For VN (NiAs type), we look for the biaxial strain in the (0001) plane that brings the minimum optical phonon frequency to 301.52 cm⁻¹, to within 1.00 cm⁻¹, using PBEsol calculations in VASP 6.6.1. The available settings are limited to -3, -2, -1 and 0 %.

At 0 %, the first result is 292.09 cm⁻¹. Run one used an extreme setting, and its value was too low. That leaves settings on one side only, and -1 % comes next, giving 298.62 cm⁻¹. That moved in the right direction, though not far enough. Going on to -2 % gives 305.07 cm⁻¹. The search ends without a match. The target of 301.52 cm⁻¹ falls between the results for the neighbouring settings -2 % and -1 %, and both miss the tolerance. -1 % comes closest with 298.62 cm⁻¹. Interpolating linearly puts the target at roughly -1.4 %.